The task is to find which of 12 crystals of space group P4/mmm has a Young's modulus of 55 GPa, within 10 GPa. The Young's modulus is calculated for one candidate at a time with PBE in SIESTA.

From previous calculations, the following values of the mean nearest-neighbour distance are known for the candidates.

| candidate | mean nearest-neighbour distance (Å) |
|---|---|
| KNaH2 | 2.6694 |
| Pb2SeS | 3.0796 |
| HgRu2Si | 2.6111 |
| Ca2AsH | 2.5628 |
| ScGaN2 | 2.2129 |
| KNa2AuO | 2.5875 |
| CaCuO2 | 2.0921 |
| La2MgZn | 3.3406 |
| Cs5ICl4 | 3.5395 |
| NiRu | 2.5980 |
| AgPt | 2.7885 |
| SrZnO2 | 2.4142 |

The choice is guided by a trend seen in earlier results for crystals of space group P4/mmm: where the mean nearest-neighbour distance is larger, the Young's modulus is mostly lower.

Starting with SrZnO2, the result was 157 GPa. The result exceeds the target. The next candidate is therefore AgPt, whose mean nearest-neighbour distance is larger at 2.7885 Å. Its result was 75 GPa. Too high. Following the rule of thumb, Pb2SeS was chosen next for its larger mean nearest-neighbour distance of 3.0796 Å, and it gave 71 GPa. The value lies above the target. The next calculation was for La2MgZn, which has a larger mean nearest-neighbour distance (3.3406 Å), and the result was 59 GPa. The result matches the target of 55 GPa, so this is the crystal that was looked for. The search took four runs.